For Nb (bcc), we need the strain along [110] under uniaxial stress at which its mean nearest-neighbour distance comes to 2.786 Å within 0.002 Å. We find it with PET-OMAD-S runs in UPET. Any run has to use one of -3, -2, -1 and 0 %.

A first run at -2 % returns 2.801 Å.

Next comes -3 %, chosen because stretching a crystal usually moves its atoms apart and the value so far is too high. This run gives 2.785 Å.

The target of 2.786 Å is thus met within the tolerance after two runs.